Let us ask at what biaxial strain in the (001) plane the minimum direct gap of Al4As3P (Amm2) equals 1.35 eV, allowing a tolerance of 0.01 eV. The answer comes from calculations with PBE, made in GPAW. Only a discrete set of settings can be examined here, namely 0, +0.75, +1.5 and +2.25 %.

The first run, at 0 %, gives 1.45 eV. A value that is too high at the very edge of the range leaves only one side to search. Of the settings on that side, +0.75 % comes next. It gives 1.38 eV. Continuing in the same direction to +1.5 %, since the last step fell short, we find 1.31 eV. Here the search finds no suitable setting. The target of 1.35 eV falls between the results for +0.75 % and +1.5 %, yet both miss it by more than the tolerance. The best available choice is +0.75 %, with 1.38 eV. Linear interpolation between the two results suggests the target would be met at about +1.07 %.